Selecting among crystals that contain sulfur by mean nearest-neighbour distance

Using Stillinger-Weber in LAMMPS 22 Jul 2025, the mean nearest-neighbour distance was computed candidate by candidate to find, among 9 crystals that contain sulfur, one at 2.524 Å within 0.006 Å.

The table below gives the known mean atomic mass of each candidate.

| candidate | structure | mean atomic mass (u) |
|---|---|---|
| Zn12Te10SeS | P1 | 90.5 |
| Zn2Cd2HgSeS4 | Cm | 76.3 |
| Zn3CdSeS3 | Cm | 60.5 |
| Zn2Hg4Te3Se2S | Pm | 125.5 |
| ZnCd4Se3S2 | Imm2 | 81.6 |
| Zn3SeS2 | P6_3mc | 56.5 |
| Zn3Cd5Se7S | R3m | 83.9 |
| Zn6Te5S | C2 | 88.5 |
| Zn2CdHgS4 | P-42m | 71.5 |

Earlier results for crystals that contain sulfur showed that those with a higher mean atomic mass mostly had a larger mean nearest-neighbour distance. This trend guided the choice of candidates.

The first candidate was Zn3Cd5Se7S, with a calculated mean nearest-neighbour distance of 2.516 Å.

The value lay below the target, and the search moved to a higher mean atomic mass. The candidate Zn6Te5S, with a mean atomic mass of 88.5 u, gave 2.526 Å.

This crystal was accordingly the one sought, and no further candidates were examined after two runs.